At which strain along [1-100] under uniaxial stress does the minimum direct gap of BN (P-6m2) attain 4.26 eV, within a tolerance of 0.01 eV? This question is addressed by LDA calculations in Quantum ESPRESSO. The crystal structures were relaxed beforehand with r2SCAN+rVV10. Calculations could be carried out only at 0, +1, +2 and +3 %.

At 0 %, the first result is 4.29 eV.

A result that is too high at the outermost setting leaves only one direction open. The subsequent run therefore used +1 %, for which the value was 4.26 eV. With this result inside the tolerance, the search is complete after two runs in total.